Tuning the minimum direct gap of Zn4TeSe2S (Cm) by strain along [010] under uniaxial stress

At what strain along [010] under uniaxial stress does Zn4TeSe2S (Cm) have a minimum direct gap of 0.934 eV, within 0.010 eV? Calculations with PBEsol in SIESTA answer this. Structural relaxation preceded these calculations and was done with r2SCAN. Runs exist for -2.4, -1.2, 0, +1.2 and +2.4 % only.

Starting at 0 % yields 1.003 eV.
Too high, and with only one point the trend is unknown. A run at +2.4 % gives 1.098 eV.
The last two runs, joined by a straight line, point to roughly -1.7 %. -1.2 % is the closest setting available and yields 0.939 eV.
Here the result is close enough to 0.934 eV to fall within the tolerance, which ends the search.